Screening crystals of four elements by band gap

This report follows a search among 10 crystals of four elements. The target is a band gap of 0.872 eV within 0.030 eV, and we calculate each candidate with AM05 in VASP. The table below lists the mean atomic mass of each candidate, which is already known.

<table>
<tr><th>candidate</th><th>structure</th><th>mean atomic mass (u)</th></tr>
<tr><td>HfSnSO2</td><td>P4/mmm</td><td>72.3</td></tr>
<tr><td>Na2LiCuTe2</td><td>P-6m2</td><td>61.9</td></tr>
<tr><td>GaB2PN2</td><td>I-4m2</td><td>25.1</td></tr>
<tr><td>Zr2Pb2N3F3</td><td>Pmmm</td><td>69.6</td></tr>
<tr><td>Sr2SnPbO6</td><td>I4/m</td><td>59.7</td></tr>
<tr><td>Ba2MgWO6</td><td>Fm-3m</td><td>57.9</td></tr>
<tr><td>Cd3Pb3B2C2</td><td>P-6m2</td><td>100.4</td></tr>
<tr><td>Ti4PdPt3Ge4</td><td>P-43m</td><td>97.8</td></tr>
<tr><td>IrRuSiGe</td><td>P4mm</td><td>98.5</td></tr>
<tr><td>TaMoSi2Ge2</td><td>I4_1md</td><td>79.7</td></tr>
</table>

Earlier results for crystals of four elements show that those with a higher mean atomic mass mostly have a smaller band gap, and this guides the choice.

The first candidate is Zr2Pb2N3F3, and its band gap comes out at 0.000 eV.

We are below the target and move to a lower mean atomic mass: Ba2MgWO6, at 57.9 u, yields 2.799 eV.

By linear estimate from the last two results, the target lies near a mean atomic mass of 66.0 u. The closest remaining candidate, Na2LiCuTe2 at 61.9 u, gives 0.725 eV.

The last value lies below the target, so the next candidate needs a lower mean atomic mass. We choose Sr2SnPbO6 (59.7 u), which gives 0.858 eV.

With this result the crystal matches 0.872 eV, and the search stops after four runs.